This part asks at which strain along [010] under uniaxial stress the volume per atom of Al3AsPN (Imm2) comes to 17.470 Å³, with a tolerance of 0.008 Å³. To answer this, calculations were run with PET-OMat-S in UPET. Only a fixed set of settings is available for the runs, namely -1, -0.5, 0, +0.5 and +1 %.

The first run, at -1 %, gives 17.373 Å³.

At this stage the value is too low. Since stretching a crystal usually gives it more volume, the search moved to -0.5 %, and the calculation there gave 17.409 Å³.

Following a straight line through the last two points, the target should be reached at about +0.35 %. At +0.5 %, the closest setting available, the result is 17.485 Å³.

The results at -0.5 % and +0.5 % are on either side of the target. The next run is therefore at 0 %, between them, and gives 17.446 Å³.

Between 0 % and +0.5 % there are no further settings to try, and the target of 17.470 Å³ lies between their results without either being within the tolerance. The closest result is 17.485 Å³, obtained with +0.5 %. A straight line between the two points crosses the target at about +0.31 %.

Below, the runs are shown together in one table, in the same order as they were carried out.

```json
[
  {"strain (%)": -1, "volume per atom (Å³)": 17.373},
  {"strain (%)": -0.5, "volume per atom (Å³)": 17.409},
  {"strain (%)": 0.5, "volume per atom (Å³)": 17.485},
  {"strain (%)": 0, "volume per atom (Å³)": 17.446}
]
```